A target minimum direct gap among films with (11-20) faces that contain selenium

Among 14 films with (11-20) faces that contain selenium, I looked for one with a minimum direct gap of 0.70 eV, give or take 0.07 eV. Each candidate was calculated separately with PBEsol in VASP.

These are the mean nearest-neighbour distance values from earlier calculations, one per candidate:

| candidate | crystal structure | film | mean nearest-neighbour distance (Å) |
|---|---|---|---|
| Pb2SeS(11-20) | P3m1 | 7.6 Å | 2.727 |
| GeSn2Te2Se(11-20) | P3m1 | 4.3 Å | 2.748 |
| InCuSe2(11-20) | R3m | 8.2 Å | 2.419 |
| Be3HgSe2S2(11-20) | R3m | 7.3 Å | 2.157 |
| Zn2SeS(11-20) | P3m1 | 3.9 Å | 2.274 |
| Ca4Sb2Se(11-20) | P-6m2 | 7.4 Å | 2.887 |
| Hg2TeSe(11-20) | R3m | 9.0 Å | 2.650 |
| NaBiSe2(11-20) | R3m | 4.9 Å | 2.671 |
| Zn3Cd2Se2S3(11-20) | R3m | 6.0 Å | 2.339 |
| Mg3ZnSe4(11-20) | R-3m | 9.6 Å | 2.534 |
| YInTeSe(11-20) | R3m | 8.4 Å | 2.862 |
| Sn2TeSe(11-20) | R-3m | 8.6 Å | 2.822 |
| MgCdSeS(11-20) | R3m | 6.2 Å | 2.459 |
| Zn3SeS2(11-20) | P3m1 | 7.7 Å | 2.291 |

Earlier results for films with (11-20) faces that contain selenium show that a larger mean nearest-neighbour distance mostly goes with a smaller minimum direct gap, so that's a useful guide for picking the next candidate.

1. The first candidate is YInTeSe(11-20), and its minimum direct gap comes out at 1.18 eV.
2. Since the result is above the target, I picked a crystal with a larger mean nearest-neighbour distance, Ca4Sb2Se(11-20) with 2.887 Å, and got 0.69 eV.

This one meets the target of 0.70 eV, so the search ends here after two runs.